Among 9 crystals that contain lead, one with a bulk modulus of 62 GPa is sought. The tolerance is 2 GPa. Candidates are calculated one after another with LDA in CP2K. Earlier calculations give the volume per atom for every candidate. They are listed below.

| candidate | structure | volume per atom (Å³) |
|---|---|---|
| Si2PbC3 | I-4m2 | 12.06 |
| Pb2TeS | P4/mmm | 28.48 |
| La3Pb | Cu3Au type | 30.85 |
| LaSn2Pb | P4/mmm | 26.89 |
| Si5Pb3 | Amm2 | 25.13 |
| Pb4Te3S | Pm-3m | 30.32 |
| SnPb3Te4 | Cmmm | 31.70 |
| Si5Sn2Pb | P-42m | 24.50 |
| PbTiO3 | P4mm | 12.12 |

The choice of candidates is guided by earlier results. For crystals that contain lead, those with a larger volume per atom mostly have a lower bulk modulus.

The search starts with SnPb3Te4. The result is 49 GPa. This result is too low. A crystal with a smaller volume per atom is therefore next. This is Pb2TeS, with a volume per atom of 28.48 Å³. It gives 56 GPa. A straight line through the last two results puts the target at a volume per atom of about 25.72 Å³. Among the remaining candidates, Si5Pb3 comes nearest, at 25.13 Å³. It gives 61 GPa. The target of 62 GPa is reached within the tolerance. This crystal is the answer, found after three runs.